## Finding a crystal with a set effective hole mass among crystals that contain titanium

Of 13 crystals that contain titanium, we looked for one with an effective hole mass of 0.90 mₑ to within 0.09 mₑ, calculating the effective hole mass with r2SCAN in the unnamed code for one candidate at a time. From earlier calculations, the candidates had the following values of band gap:

| candidate | structure | band gap (eV) |
|---|---|---|
| TiZnCu2S4 | Pmn2_1 | 1.05 |
| HfTiSe4 | P2_1 | 0.32 |
| MgTi2GeO6 | R3 | 1.82 |
| Zr2TiZn3N6 | P31m | 2.05 |
| HfTi2Pb3O9 | Cm | 2.57 |
| TiMnRhGe | F-43m | 0.40 |
| TiO2 | rutile | 2.22 |
| MgTiO3 | C2/m | 3.27 |
| TiSi2GeO8 | C2 | 4.96 |
| BaCaTi2O6 | R3m | 2.77 |
| Ti2Pt2SiGe | R3m | 1.09 |
| TiGeO4 | Cmmm | 1.71 |
| TiNiGe | half-Heusler | 0.75 |

In earlier results for crystals that contain titanium, the effective hole mass was mostly larger when the band gap was larger. The candidates were chosen with this in mind.

The effective hole mass of HfTiSe4, the first candidate, was 0.32 mₑ.

This was too low, so the next candidate had a larger band gap: TiZnCu2S4, at 1.05 eV. It gave 0.94 mₑ.

It met the target of 0.90 mₑ, so no further crystals were examined.